### Choosing the biaxial strain in the (001) plane that gives HfO2 (rutile) a wanted minimum direct gap

This search concerns HfO2 (rutile) and its minimum direct gap. The target is 3.85 eV, with a tolerance of 0.01 eV. The setting to vary is the biaxial strain in the (001) plane, and the runs use PBEsol in VASP 6.6.1. Calculations are available only at -0.8, 0, +0.8 and +1.6 %.

The search starts at 0 %. The result is 3.89 eV. This value is too high. One run does not show which way to go. A second run is therefore made at −0.8 %. It gives 3.95 eV. The last two runs define a straight line. That line meets the target at about +0.53 %. The next run is at the nearest available setting, +0.8 %, and gives 3.83 eV. The search ends without a match. The target 3.85 eV falls between the results of the neighbouring settings 0 % and +0.8 %. Neither lies within the tolerance. The best of the two is +0.8 %, at 3.83 eV. Interpolating linearly, the target would be reached near +0.53 %.